### Hunting for a particular band gap among crystals of space group P6_3mc

Which of 8 crystals of space group P6_3mc has a band gap of 3.41 eV, to within 0.20 eV? To find out, the band gap is calculated for one candidate at a time with PBE+D4 in VASP 6.6.1. Each structure had first been relaxed with PBE, a separate method from that used for the calculations themselves.

The mean atomic mass of each candidate is already known, and is listed below.

| candidate | mean atomic mass (u) |
|---|---|
| ZnS | 49 |
| CuO | 40 |
| H4NF | 6 |
| ZnO | 41 |
| Al2GaN3 | 28 |
| CdO | 64 |
| AsH4F | 16 |
| MgO | 20 |

Looking at earlier results for crystals of space group P6_3mc, a higher mean atomic mass generally comes with a smaller band gap. This trend, limited to crystals of space group P6_3mc, shapes the search.

The first candidate is Al2GaN3, with a band gap of 3.02 eV. Too low, so we turn to a lower mean atomic mass, choosing AsH4F (16 u), which gives 4.94 eV. A linear estimate from the two latest results places the target at about 26 u in mean atomic mass. MgO, at 20 u, is the closest remaining candidate, giving 3.45 eV. This crystal is the one the search set out to find.